Selection of crystals of space group P1 by density

The question considered here is which of 9 crystals of space group P1 has a density of 5.1 g/cm³, within 0.1 g/cm³. The density is calculated for one candidate at a time with PBE+D3(BJ) in the unnamed plane-wave code.

Each candidate is listed below with its mean atomic mass, a quantity already known:

| candidate | mean atomic mass (u) |
|---|---|
| Sn5Se6S4 | 79.7 |
| As3P13 | 39.2 |
| WSe2 | 113.9 |
| H14C4N10Cl2O | 9.3 |
| Al | 27.0 |
| WBrCl3O | 64.3 |
| MgH14C2S2N2O10 | 10.1 |
| Zn2H10C8O11 | 13.3 |
| H4C6NClO2 | 11.3 |

Earlier results for crystals of space group P1 show that those with a higher mean atomic mass mostly have a higher density. This guides the choice of candidates.

The first candidate is H14C4N10Cl2O, for which the density comes out as 1.5 g/cm³. A higher mean atomic mass is called for, as the last value was too low. For WBrCl3O, with a mean atomic mass of 64.3 u, the calculation gives 4.4 g/cm³. A straight line through the preceding two results points to a mean atomic mass of about 77.6 u. The candidate nearest this value is Sn5Se6S4 (79.7 u), for which 5.4 g/cm³ is obtained. The search is concluded with a negative result. According to the results so far and the rule applied, the mean atomic mass of the sought crystal ought to lie in the interval from 64.3 u to 79.7 u. Every untried candidate lies outside it. The closest value recorded is 5.4 g/cm³, for Sn5Se6S4.